A worked search: Fermi velocity across crystals of space group R-3m that contain nitrogen

Here we search among crystals. There are 9 crystals of space group R-3m that contain nitrogen to choose from. We want a Fermi velocity of 3.71 ×10⁵ m/s (within 0.08 ×10⁵ m/s). Each calculation uses the unnamed code with PBE and covers one candidate. Earlier calculations give the mean nearest-neighbour distance of each candidate. They are listed below.

| candidate | mean nearest-neighbour distance (Å) |
|---|---|
| In2CN | 2.38 |
| RuMoN2 | 2.15 |
| Ba2N | 2.76 |
| TaMoN2 | 2.18 |
| ZrMoN2 | 2.23 |
| NbMoN2 | 2.19 |
| Sc2CN | 2.28 |
| TiNbN2 | 2.15 |
| TiMoN2 | 2.12 |

For crystals of space group R-3m that contain nitrogen, past results show a trend. When the mean nearest-neighbour distance is larger, the Fermi velocity is mostly lower. We let this guide the search.

1. The first candidate is TiMoN2. Its Fermi velocity comes out at 5.15 ×10⁵ m/s.
2. Too high, so the next pick has a larger mean nearest-neighbour distance. That is In2CN, at 2.38 Å, and it comes out at 4.89 ×10⁵ m/s.
3. Since the value exceeds the target, the next candidate should have a larger mean nearest-neighbour distance. This is Ba2N, at 2.76 Å, which yields 2.81 ×10⁵ m/s.

The search is over, and it found no match. Keep in mind what the rule told us. The wanted mean nearest-neighbour distance lies between 2.38 Å and 2.76 Å. Every untried candidate falls outside this range. For reference, Ba2N gave the closest result, 2.81 ×10⁵ m/s.